**A search among crystals of space group Pmm2 for a chosen minimum optical phonon frequency**

The task is to identify, from 13 crystals of space group Pmm2, a crystal whose minimum optical phonon frequency equals 131.68 cm⁻¹ within 6.00 cm⁻¹. I proceed candidate by candidate, calculating the minimum optical phonon frequency with PET-OMat-S in UPET 0.3.1. Earlier calculations provide the bulk modulus of every candidate, and I collect them here.

| candidate | bulk modulus (GPa) |
|---|---|
| NiPd2Pt | 185.37 |
| AlNi6Bi | 158.67 |
| Al2CoNi | 143.46 |
| TiNb3N4 | 299.07 |
| MgMnTeSe | 40.97 |
| NbVCN | 306.29 |
| Mg2InAu | 53.85 |
| In2Ni3Cu3Sb2 | 100.53 |
| MnCo2Ni | 126.83 |
| Mn2Ni3Pd2Pt | 154.03 |
| CoMoSiGe | 178.47 |
| TaNbV2N4 | 329.89 |
| TiTaPb2O6 | 150.23 |

Among crystals of space group Pmm2, a higher bulk modulus has mostly gone together with a higher minimum optical phonon frequency in earlier results, and I let this guide my choice.

The first candidate is In2Ni3Cu3Sb2, with a minimum optical phonon frequency of 30.77 cm⁻¹. Too low. The next choice is therefore NiPd2Pt, with a higher bulk modulus of 185.37 GPa. Its result is 82.15 cm⁻¹. On a linear estimate, the target corresponds to a bulk modulus of about 267.16 GPa. Among the candidates not yet tried, TiNb3N4 is closest with 299.07 GPa. Its result is 178.84 cm⁻¹. In all, I made three runs in this search. On the evidence of those runs and of the rule by which candidates were chosen, the crystal I was seeking should have a bulk modulus between 185.37 GPa and 299.07 GPa, but no candidate left untried lies in that interval. The closest value among my results was 178.84 cm⁻¹, obtained for TiNb3N4.